The lattice parameter a of Ge3SnO8 (C2/m) should come to 8.732 Å, within 0.020 Å. The share of Ge replaced by Si that achieves this is sought with SevenNet-0 in SevenNet. At 0, 33.3, 66.7 and 100 % a run is possible, and at no other setting.

Starting at 33.3 % yields 8.939 Å.

That is too high. One run cannot show which way to go, so a second one follows at 0 %. It gives 9.079 Å.

Moving that way was a mistake. A run at 66.7 %, on the other side, yields 8.731 Å.

Here the search ends, since the result is within the tolerance.